# Shear strain between [001] and [010] as a handle on the mean nearest-neighbour distance of Al3CoNi3Pt (Pm)

We look for the shear strain between [001] and [010] at which Al3CoNi3Pt (Pm) has a mean nearest-neighbour distance of 2.4647 Å, within 0.0030 Å, using SevenNet-0 in SevenNet. Only the settings 0, +2.25, +4.5 and +6.75 % are available for runs.

Our first run is at +6.75 %. It yields 2.4148 Å. An extreme setting was used first, and the result was too low. The remaining candidates all lie on one side of it. Next is +4.5 %, with a result of 2.4363 Å. From the last two runs, a linear estimate places the target at about +1.5 %. At +2.25 %, the nearest available setting, we obtain 2.4566 Å. We are closer, but not there yet. Going further, to 0 %, gives 2.4701 Å. The target of 2.4647 Å lies between the results for 0 % and +2.25 %, which are neighbours among the available settings. Neither is within the tolerance, so the search ends without a match. 0 % comes closest, at 2.4701 Å, and linear interpolation puts the target near +0.9 %.